I have 12 films with (11-20) faces to choose from and want one with an ionisation energy of 6.16 eV, within 0.05 eV. The ionisation energy is calculated with PBEsol in VASP, candidate by candidate. For each candidate, the band gap is known from earlier calculations and is given here.

| candidate | crystal structure | film | band gap (eV) |
|---|---|---|---|
| SnPbSe2(11-20) | R-3m | 4.3 Å | 1.21 |
| NaLiCl2(11-20) | R-3m | 5.6 Å | 4.37 |
| Ga4Sb2AsP(11-20) | – | 8 Å, P at the surface | 0.78 |
| ZnBeCdSe3(11-20) | P3m1 | 4.0 Å | 2.52 |
| InAgS2(11-20) | P3m1 | 4.1 Å | 1.96 |
| InAgTeS(11-20) | R3m | 4.0 Å | 2.50 |
| SrCd2SbP(11-20) | – | 9 Å, P at the surface | 0.52 |
| Zn5Te3S2(11-20) | R3m | 6.1 Å | 1.72 |
| In20Sb2As3P15(11-20) | – | 10 Å, Sb at the surface | 0.89 |
| GaBAs2(11-20) | R3m | 7.4 Å | 0.59 |
| B3SbAs2(11-20) | P3m1 | 3.5 Å | 1.01 |
| Si3Ge(11-20) | R3m | 3.9 Å, H-capped | 2.04 |

Within films with (11-20) faces, the earlier data show that a larger band gap usually means a higher ionisation energy. This guides which crystal I look at next.

I begin the search with Zn5Te3S2(11-20) and obtain an ionisation energy of 5.48 eV. Since the value is too low, I choose a crystal with a larger band gap, namely InAgTeS(11-20) at 2.50 eV. Its result is 5.86 eV. Too low, so the next candidate should have a larger band gap. I pick ZnBeCdSe3(11-20), with 2.52 eV, which gives 6.01 eV. That is too low, so I turn to a crystal with a larger band gap: NaLiCl2(11-20), whose band gap is 4.37 eV. It gives 6.17 eV. This crystal meets the requirement, so no further candidates need to be checked.